Calculations with GLLB-SC in GPAW 26.7.0 are used to find out at which pressure the band gap of Li6BrF5 (P2/m) equals 6.62 eV, to within 0.03 eV. The calculations start from structures that were relaxed earlier with PBE. Calculations are possible at 0, 2, 4 and 6 GPa. Settings in between these values are not covered.

The search starts at 0 GPa, where the result is 6.03 eV. Because the first run was made at an extreme setting and came out too low, every remaining choice lies on one side of it. The workflow therefore moves to 2 GPa, and this run returns 6.25 eV. A straight line through the last two runs reaches the target at about 5.4 GPa. The nearest available setting is 6 GPa, which gives 6.60 eV. The search is complete after three runs, because this value is within the tolerance.